We have 10 crystals with the half-Heusler structure that contain fluorine. We want one with a lattice parameter a of 6.60 Å, give or take 0.04 Å. Each candidate is calculated separately with PET-OMat-S in UPET 0.3.1.

The table below lists the mean atomic mass of every candidate. These values are already known.

```
candidate	mean atomic mass (u)
CuClF	39.3
ZnHF	28.5
SnAsF	70.9
MnClF	36.5
ZrNF	41.4
SrHF	35.9
PbClF	87.2
CdHF	44.1
PbHF	75.7
BaHF	52.4
```

We can use earlier results for crystals with the half-Heusler structure that contain fluorine. In these, a higher mean atomic mass usually comes with a larger lattice parameter a. So the mean atomic mass helps us choose.

Our first choice is SnAsF. For it we obtain 6.22 Å. The value lies below the target. The next candidate should have a higher mean atomic mass. PbClF has 87.2 u, and it gives 6.61 Å. Here we have found the crystal we were looking for. No more candidates need checking.